Which of 14 crystals of space group P3m1 has a band gap of 0.420 eV, within 0.100 eV? Candidates are calculated one at a time with revPBE+D3(BJ) using Quantum ESPRESSO. The input structures had been relaxed with PBEsol. The mean atomic mass is already known for each candidate. It is listed below.

```
candidate     mean atomic mass (u)
AlGaInAs3                    72.72
CaZnO2                       34.36
Cd4Hg2SeS5                   90.84
Al2GaAsP2                    43.43
Al5GaP3N3                    28.30
Al6AsP5                      32.64
Ga6AsP5                      54.01
MgSiN2                       20.10
In4SbAs2P                    95.23
GaAl3N4                      25.84
In6AsP5                      76.56
Mg2Cd4Te3Se3                 93.16
GaInSb2                     107.02
Ga4SbAs2P                    72.68
```

Earlier results for crystals of space group P3m1 show a trend. Those with a higher mean atomic mass mostly have a smaller band gap. This trend guides the choice of candidates. Candidate one is Ga6AsP5. Its calculated band gap is 1.402 eV. The last result is too high. A higher mean atomic mass should help, so In6AsP5 (76.56 u) is calculated. It gives 0.414 eV. This crystal is the one that was searched for.